## Determination of the biaxial strain in the (001) plane at which Ta2NbN3 (Cm) attains a prescribed mean nearest-neighbour distance

The aim is to identify the biaxial strain in the (001) plane for which the mean nearest-neighbour distance of Ta2NbN3 (Cm) equals 2.20 Å to within 0.01 Å. This is addressed by calculations with VASP at the PBE level. Runs can be carried out at -2.4, -1.6, -0.8 and 0 % and at no other settings.

The search is started at 0 %, which yields 2.23 Å.

It is known that stretching a crystal usually moves its atoms apart. With the value so far too high, −1.6 % was therefore calculated next, giving 2.20 Å. The result therefore agrees with the target of 2.20 Å within the tolerance, so no further runs were made. In total, two runs were required.